For Sr3SiO (Pnma), the ionisation energy depends on the thickness of a film with (100) faces. The search seeks an ionisation energy of 1.849 eV, within 0.040 eV. The calculations use CP2K with PBEsol. Before the calculations, all structures were relaxed with HSE06. Calculations are available only at 3.5, 7.1, 10.6 and 14.1 Å.

At 3.5 Å, the first result is 2.481 eV.
A result that is too high at an extreme setting leaves settings on one side only. The search therefore continued with 10.6 Å. This run gave 1.698 eV.
The results at 3.5 Å and 10.6 Å lie on either side of the target. So 7.1 Å is tried next. It gives 1.834 eV.
This is within the tolerance, and the search ended.